## The shear modulus of crystals that contain bismuth and the choice of a suitable crystal

From 11 crystals that contain bismuth, a crystal is to be identified whose shear modulus is 56 GPa, within 2 GPa. The shear modulus is obtained one candidate at a time from PET-OMat-S calculations in UPET 0.3.1. The values of mean nearest-neighbour distance from earlier calculations are collected in the following table.

```
candidate            mean nearest-neighbour distance (Å)
V3Bi3N8 (Pm)                                      1.9532
NiPdBi2 (P-3m1)                                   2.7327
Nb4Bi2SbAs (Pc)                                   2.7284
AlNiPdBi (Pmn2_1)                                 2.5924
BiVO4 (Cmmm)                                      1.9725
K2TaBiO6 (P4/mmm)                                 2.2059
AlFeBi2O6 (R3)                                    2.0215
ThBi3 (Cu3Au type)                                3.5193
VSi2BiO8 (I-4m2)                                  1.7375
Al4In2BiAs4P (P3m1)                               2.5225
K4Bi3 (Cmcm)                                      3.4336
```

The choice is guided by earlier results for crystals that contain bismuth: where the mean nearest-neighbour distance is larger, the shear modulus mostly takes a smaller value.

1. Starting with AlNiPdBi, the calculated shear modulus is 29 GPa.
2. The value is too low. Taking BiVO4 next, whose mean nearest-neighbour distance is 1.9725 Å and thus smaller, gives 56 GPa.

This lies within the tolerance, and the crystal is accordingly the one sought.